We ask at which biaxial strain in the (0001) plane the in-plane stress of Sc6InN7 (R-3m) reaches −4.5 GPa within 1.0 GPa, and answer this with PBEsol calculations in VASP 6.6.1. We compute this quantity only at -2, -1, +1 and +2 %.

We start at +2 % and obtain 8.9 GPa. With the current value too high, we turn to −1 %, because more stretching needs more tensile stress. This run yields −5.0 GPa. This run satisfies the tolerance and completes the search.